Target: density of TiNiSn (half-Heusler) equal to 7.574 g/cm³ ± 0.020 g/cm³, varying the pressure. Method: PBEsol, run in Quantum ESPRESSO. Only the settings 0, 2.5, 5 and 7.5 GPa can be computed.

At 0 GPa the calculation yields 7.397 g/cm³. The setting 5 GPa is chosen next, since the value so far is too low and pressure raises the density. The calculation at 5 GPa gives 7.652 g/cm³. A straight line through the last two runs reaches the target at about 3.5 GPa. The nearest available setting is 2.5 GPa, which gives 7.529 g/cm³. Settings 2.5 GPa and 5 GPa are adjacent, and the target 7.574 g/cm³ falls between their results. Neither lies within the tolerance. Closest setting: 2.5 GPa, with 7.529 g/cm³. Estimated setting for the target, by linear interpolation: about 3.4 GPa.